The question was at which biaxial strain in the (010) plane the mean nearest-neighbour distance of CuAg2Sn (P2_1/m) reached 2.7282 Å, within 0.0010 Å. It was answered with PBEsol calculations in VASP. Runs were available for -2.25, -1.5, -0.75 and 0 %, and only for these.

The first run, at -2.25 %, gave 2.7172 Å.

It is known that stretching a crystal usually moves its atoms apart. With the value too low, -1.5 % was chosen next and gave 2.7283 Å.

The result lay within the tolerance of the target, so no further runs were made.